# Adjusting the biaxial strain in the (0001) plane to give BN (P6_3/mmc) a chosen maximum zone-centre phonon frequency without LO shift

Here I looked for the biaxial strain in the (0001) plane that gives BN (P6_3/mmc) a maximum zone-centre phonon frequency without LO shift of 1239 cm⁻¹, allowing a deviation of 8 cm⁻¹. All runs used vdW-DF-cx in VASP. One thing to be aware of is that the setting cannot be varied freely. Runs are possible at -1, 0, +1 and +2 % and at no other values.

I started at 0 %, which gives 1348 cm⁻¹. This is above the target. With only one point it is not clear in which direction to move, so I tried +1 % next, which gives 1294 cm⁻¹. A linear estimate from the last two runs suggests +2.0 %. I ran the nearest available setting, +2 %, and got 1242 cm⁻¹. That is within the tolerance, so the search stops here.